# Finding the biaxial strain in the (100) plane at which SiGeN2O (P2_1) reaches a set minimum direct gap

I want the biaxial strain in the (100) plane that brings the minimum direct gap of SiGeN2O (P2_1) to 5.74 eV, within 0.02 eV, and I find it through G0W0@PBE calculations in VASP. The crystal structures used here had been relaxed beforehand with PBE. In this workflow I am limited to the settings 0, +0.75, +1.5 and +2.25 %.

The run at +1.5 % comes first and gives 5.49 eV. This is too low. To learn which way to move, I run a second point at +0.75 %, which gives 5.62 eV. A linear estimate from the last two runs puts the target near +0.06 %, so I run at 0 %, the closest setting available. It gives 5.73 eV. That is within the tolerance, so the search stops here.

The following table gives the complete sequence of runs, in the order I ran them.

| strain (%) | minimum direct gap (eV) |
|---|---|
| 1.5 | 5.49 |
| 0.75 | 5.62 |
| 0 | 5.73 |